At which biaxial strain in the (0001) plane does the mean nearest-neighbour distance of Al2O3 (R-3c) come to 1.864 Å, to within 0.002 Å? This question is addressed through PBEsol calculations carried out in SIESTA. It should be noted that results can be obtained only at -3, -2, -1 and 0 %.

The initial run was made at -3 % and produced 1.832 Å.

Because stretching a crystal usually moves its atoms apart, a value that is too low indicates which side of the range to pursue. The run at -2 % was chosen on that basis and yields 1.842 Å.

A linear estimate from the last two results places the target at about +0.2 %. The run was made at 0 %, the closest setting available, and yielded 1.864 Å.

This value agrees with the target of 1.864 Å within the tolerance, and the search ends here.

The following table records each of these runs in the sequence in which it was performed.

```
strain (%)  mean nearest-neighbour distance (Å)
-3                                        1.832
-2                                        1.842
0                                         1.864
```